This search finds the pressure that brings the lattice parameter a of BaMn2SnO6 (P4/mmm) to 3.850 Å, with a tolerance of 0.002 Å. All runs were done with PBEsol in VASP. Only the settings 0, 1.5, 3 and 6 GPa can be used here, so any value in between has to be judged from these runs.

At 1.5 GPa, the result is 3.838 Å.

The current value is too low, and pressure usually shortens the lattice parameters. This points to 0 GPa as the next setting. The run gives 3.849 Å.

This is acceptably close to the target of 3.850 Å, so the search is complete.